From a set of 13 crystals that contain tantalum, a crystal with a formation energy of −3.28 eV/atom is sought, with a tolerance of 0.10 eV/atom. The formation energy is computed for one candidate at a time using PBEsol in SIESTA 5.4.2. For all candidates, the mean atomic mass is available in advance. The values are as follows.

```
candidate	mean atomic mass (u)
Ta2O5 (Pbam)	63.1
ZrTa3Si4 (Pm)	93.3
Lu2TaNbO8 (P2)	62.6
TaNbCN (P-6m2)	75.0
Ta2PbO6 (P-31m)	73.9
TaMo2N3 (P6_3/mmc)	69.1
Ta2Si (I4/mcm)	130.0
TaNbC (P-3m1)	95.3
TaNbCN (R-3m)	75.0
Ta4Nb4PC7 (Imm2)	75.7
TaV4Mo (F-43m)	80.1
Ti3TaSi2Ge2 (Pmmm)	65.7
Ta3V7Ge6 (P-62m)	83.5
```

For crystals that contain tantalum, previous results indicate that the formation energy is mostly higher where the mean atomic mass is higher. The next candidate is chosen on this basis. The first candidate is TaNbCN (R-3m), whose formation energy comes out as −1.06 eV/atom. Being above the target, this result points to a crystal with a lower mean atomic mass. Lu2TaNbO8, whose mean atomic mass is 62.6 u, gives −3.32 eV/atom. The value agrees with the target of −3.28 eV/atom within the tolerance, so this crystal is the one being looked for.